The density of 12 crystals that contain sulfur is calculated one candidate at a time, with PBE+D3(BJ) in the unnamed code, until one reaches 7.016 g/cm³ within 0.200 g/cm³.

The following table gives the known mean atomic mass of each candidate.

\begin{tabular}{lrr}
\hline
candidate & structure & mean atomic mass (u) \\
\hline
In4Te3S3 & P2/m & 93.8 \\
TaWS4 & Cm & 82.2 \\
Hf3TiSe4S4 & P3m1 & 85.6 \\
InBiTe2S & Cm & 122.2 \\
HfSnS4 & P3m1 & 70.9 \\
TiS3 & P2\_1/m & 36.0 \\
VCoSe2S2 & P-6m2 & 55.3 \\
NbReSe2S2 & Cm & 83.5 \\
ReSnSe2S2 & P3m1 & 87.8 \\
NbMo3S8 & Imm2 & 53.1 \\
SiGeS4 & Pccm & 38.2 \\
GeS2 & P4\_2/nmc & 45.6 \\
\hline
\end{tabular}

Among crystals that contain sulfur, those with a higher mean atomic mass have mostly had a higher density in earlier results, and the search uses this.

1. Hf3TiSe4S4 is calculated first and gives 6.422 g/cm³.
2. The value lies below the target, so In4Te3S3 is chosen for its higher mean atomic mass, 93.8 u. It yields 5.923 g/cm³.
3. Against the rule of thumb, In4Te3S3 moved the result away from the target. The mean atomic mass does not decide alone. Since the value is too low, we look for a higher mean atomic mass. InBiTe2S has 122.2 u, and its result is 6.971 g/cm³.

The result is within the tolerance. This crystal is the one sought, found after three runs.